Which of 16 films that contain strontium has an ionisation energy of 7.245 eV, within 0.100 eV? The ionisation energy is calculated for one candidate at a time with PBE in CP2K.

Known from earlier work, the band gap of each candidate is shown below.

| candidate | crystal structure | film | band gap (eV) |
|---|---|---|---|
| Sr2Ca2H7Br(010) | – | 14 Å, Br at the surface | 3.2 |
| Sr2ZrHfO6(100) | I4/m | 8.7 Å | 3.7 |
| BaSrZr2O6(100) | I-42m | 5.9 Å | 3.6 |
| SrTe2(001) | Pa-3 | 7.9 Å | 1.5 |
| BaSrF4(100) | Pmn2_1 | 6.0 Å | 5.9 |
| Sr2Ca3Br10(001) | – | 11 Å, Sr at the surface | 4.0 |
| SrBrF(100) | P4/nmm | 4.2 Å | 4.8 |
| SrCaTi2O6(100) | I-42m | 10.9 Å | 2.6 |
| SrCuP(11-20) | P6_3/mmc | 6.2 Å | 0.4 |
| Sr2ZrTiO6(100) | I4/m | 5.7 Å | 3.5 |
| SrBiBrO2(100) | Cmcm | 11.7 Å | 1.4 |
| SrAgSeF(100) | P4/nmm | 10.5 Å | 0.7 |
| SrCaTeS(11-20) | R3m | 8.8 Å | 2.0 |
| Sr2RuMoO6(100) | I4/m | 11.2 Å | 0.2 |
| Sr2HfO4(010) | Pbam | 15.5 Å | 3.0 |
| SrCaAl4Si4(11-20) | – | 8 Å, Ca at the surface | 0.6 |

Earlier results for films that contain strontium show that those with a larger band gap mostly have a higher ionisation energy. This guides the choice among the candidates.

We begin with Sr2Ca3Br10(001). Its ionisation energy comes out as 5.954 eV. This is too low, so a crystal with a larger band gap is next: BaSrF4(100), with 5.9 eV. It gives 7.199 eV. This crystal is therefore the one sought, and the search ends after two runs.